For Zn3CdTe2Se2 (Pm), the pressure giving a lattice parameter c of 8.502 Å, within 0.003 Å, was sought. The runs used r2SCAN+D4 in VASP. Runs were available for 0, 0.5, 1 and 1.5 GPa, and only for these.

The first run, at 0 GPa, gave 8.526 Å. It is known that pressure usually shortens the lattice parameters. With the value too high, 1 GPa was chosen next and gave 8.481 Å. The straight line through the last two points crossed the target at about 0.53 GPa. At 0.5 GPa, the nearest setting, the result was 8.501 Å. Since this met the target within the tolerance, the search was complete after three runs.